Calculations with SCAN in GPAW 26.7.0 are used, one candidate at a time, to find which of 12 crystals that contain sodium has a band gap of 7.0 eV to within 0.2 eV. Prior to the calculations reported here, each structure was relaxed with PBEsol.

The mean atomic mass is already known for every candidate and is listed below.

| candidate | mean atomic mass (u) |
|---|---|
| NaSnN (P6_3mc) | 52 |
| Na3Hg (Fm-3m) | 67 |
| RbNaF2 (P4/mmm) | 37 |
| NaF (rock salt) | 21 |
| NaAsF6 (R-3) | 26 |
| NaLiCdSiO4 (Pmm2) | 29 |
| Na2Li2VInO6 (Cm) | 27 |
| NaLaCd4P4 (P2/m) | 74 |
| Na2HF (P4/mmm) | 16 |
| NaLiTa2O6 (R3) | 49 |
| Rb2NaAuO (P4/mmm) | 81 |
| Na2CdSiO4 (Pmm2) | 31 |

As earlier results for crystals that contain sodium show, those with a higher mean atomic mass tend to have a smaller band gap, which serves as a guide in choosing candidates.

First, NaLiTa2O6 is calculated, giving a band gap of 3.8 eV. The result is too low, so the next candidate should have a lower mean atomic mass: NaF, at 21 u, which gives 7.1 eV. With this result inside the tolerance, the search among crystals ends after two runs.